**Which strain along [111] under uniaxial stress gives the density we want for C (diamond)**

For C (diamond) we search for the strain along [111] under uniaxial stress that gives a density of 3.671 g/cm³ within 0.008 g/cm³. Each run is a PBEsol+D3(BJ) calculation in GPAW. Runs are possible only at -2.4, -1.2, 0, +1.2 and +2.4 %.

A first calculation at +2.4 % yields 3.517 g/cm³.
Our last value was too low, and since stretching a crystal usually lowers its density, we know where to look next. The run at 0 % gives 3.593 g/cm³.
Drawing a straight line through the last two points puts the target near -2.5 %. So we go to -2.4 %, which gives 3.671 g/cm³.
The result lies within the tolerance, and we stop the search at this point.